Finding the pressure that gives CoSi2 (fluorite) a desired density

Calculations with r2SCAN in GPAW 26.7.0 are used to determine the pressure at which CoSi2 (fluorite) reaches a density of 5.385 g/cm³, allowing a deviation of 0.020 g/cm³. Calculations are available only at 0, 5, 10 and 15 GPa, so the answer can be given only in terms of these settings.

The search begins at 0 GPa, where the calculation yields 5.045 g/cm³.

The value obtained so far is too low, and since pressure raises the density, the next run was placed at 10 GPa, which gave 5.282 g/cm³.

A linear estimate based on the last two runs puts the target near 14.3 GPa. Since the closest setting available is 15 GPa, the run is made there, with a result of 5.389 g/cm³.

This lies within the tolerance of the target, and the search therefore ends here.